Maximum zone-centre phonon frequency without LO shift of IrSn2 (fluorite) as a function of pressure

The aim is to set the pressure so that IrSn2 (fluorite) reaches a maximum zone-centre phonon frequency without LO shift of 156.98 cm⁻¹, to within 0.40 cm⁻¹. Calculations with PBEsol in Quantum ESPRESSO are used for this. Calculations can be run at 0, 1, 2 and 3 GPa, and at no other setting.

Run one, at 0 GPa, returns 150.91 cm⁻¹. The first setting was the outermost one available. Its value was too low. So the remaining choices all lie on one side. We try 1 GPa next and obtain 154.64 cm⁻¹. A linear estimate from the last two points puts the target near 1.6 GPa. We run at 2 GPa, the closest setting on offer, and get 156.86 cm⁻¹. This is within the tolerance, so the search ends.